**Density of HfSnSe4 (C2/m) as a function of biaxial strain in the (100) plane**

For HfSnSe4 (C2/m), we look for the biaxial strain in the (100) plane that brings the density to 6.637 g/cm³, to within 0.010 g/cm³, using PBE+D3(BJ) calculations in VASP. For this, the options are 0, +1.2, +2.4 and +3.6 %, with nothing outside that list.

At 0 %, the first result is 6.736 g/cm³. The current value is too high. It is known that stretching a crystal usually lowers its density, so +1.2 % is the sensible next setting. It gives 6.635 g/cm³. That is within tolerance of the target, so the search stops here after two runs.